## A worked example: screening crystals of space group Cm by formation energy

The task is to pick, from 10 crystals of space group Cm, a crystal whose formation energy is −2.4483 eV/atom, give or take 0.0200 eV/atom. Each candidate is calculated in turn with PBE+D3, using SIESTA. Earlier calculations give us the volume per atom of every candidate. These values are collected in the following table.

```
candidate    volume per atom (Å³)
AlGaIn2As4                  26.26
Zn3HgTeS3                   23.31
Al5SbAs4                    24.61
AlGa5Sb6                    29.87
AlGaInN3                    12.60
Ga5SbAs4                    24.87
AlGaInP3                    22.55
Cd3HgTeS3                   27.59
In5SbAs4                    30.61
Al2GaInSiO8                 10.65
```

Among crystals of space group Cm, a larger volume per atom mostly goes together with a higher formation energy, as earlier results show. This gives us a useful hint for choosing the next candidate.

Our first choice is In5SbAs4, and the calculation gives −0.2212 eV/atom.

Since the value exceeds the target, the next candidate should have a smaller volume per atom. The calculation for Al2GaInSiO8, whose volume per atom is 10.65 Å³, gives −2.4460 eV/atom.

This falls within the tolerance, so the search is complete after two runs, and this crystal is our answer.